My goal was a strain normal to the plane of 0.846 % for W2Mo2Te5Se2S (Cm), within 0.100 %, by adjusting the biaxial strain in the (100) plane. I did the calculations in the unnamed code at the r2SCAN+rVV10 level. I can't choose the setting freely. The runs can be done at -2.4, -1.2, +1.2 and +2.4 % and at no other values.

Starting at +1.2 %, I got a value of -0.636 %. The value so far was too low. Since a crystal that is stretched in a plane usually gets thinner across it, I knew which side to go to, and the next run at -1.2 % gave 0.611 %. I was heading the right way but hadn't reached the target, so I tried -2.4 % next. The result was 1.258 %. I could not find a setting within the tolerance. The target, 0.846 %, lies between what I got for -2.4 % and for -1.2 %, which are next to each other in the list. -1.2 % is closer, with 0.611 %, and linear interpolation suggests the target would be reached near -1.6 %.